### Searching crystals of space group P-4m2 for a given shear modulus

Among 12 crystals of space group P-4m2, I looked for one with a shear modulus of 43 GPa to within 2 GPa, running SevenNet-l3i5 in SevenNet on one candidate after the other.

The volume per atom of each candidate is already known from earlier calculations:

| candidate | volume per atom (Å³) |
|---|---|
| SiGeSn2 | 28.0 |
| TiAlAs2 | 24.3 |
| La2MnCoGe2 | 21.2 |
| MnCo4Ni3 | 11.1 |
| MnCoNi3Pd3 | 13.0 |
| VCo2MoSi2 | 13.8 |
| LiInSe2 | 27.1 |
| In3AgP2Te2 | 30.5 |
| Fe3Ni3Pt2 | 12.3 |
| In2SbP | 31.4 |
| MnBeSe2 | 21.7 |
| Gd2MnFeSi2 | 18.3 |

For crystals of space group P-4m2, earlier results link a larger volume per atom to a lower shear modulus in most cases. This is used to pick the next candidate.

The search begins with La2MnCoGe2, which gives 18 GPa. The last result lies below the target. Going to a smaller volume per atom, the choice is VCo2MoSi2 with 13.8 Å³, giving 48 GPa. The last result lies above the target. Going to a larger volume per atom, the choice is Gd2MnFeSi2 with 18.3 Å³, giving 42 GPa. That matches the target within the tolerance, so the search stops with this crystal.